Searching crystals of space group R-3m that contain bromine for a wanted density

Which of 10 crystals of space group R-3m that contain bromine has a density of 3.218 g/cm³, within 0.200 g/cm³? To find out, we run PBE calculations in the unnamed code, one candidate per run. For every candidate, we already know the mean atomic mass, listed here:

```
candidate  mean atomic mass (u)
RbAgBr2                    88.3
Sb2Br3                     96.6
Ta3Br2                    140.5
SiBr7                      73.4
Na2BrF                     36.2
CsBr2                      97.6
Hf4Br                     158.8
ZnBr                       72.6
Ag2BrCl                    82.8
KBr                        59.5
```

Because earlier results for crystals of space group R-3m that contain bromine show a higher mean atomic mass mostly paired with a higher density, the mean atomic mass guides which candidate to try. Our first calculation is for Ag2BrCl, which comes to 5.853 g/cm³. That is too high, so a crystal with a lower mean atomic mass comes next: Na2BrF, with a mean atomic mass of 36.2 u. It gives 3.036 g/cm³. That matches 3.218 g/cm³, so the search ends here after two runs.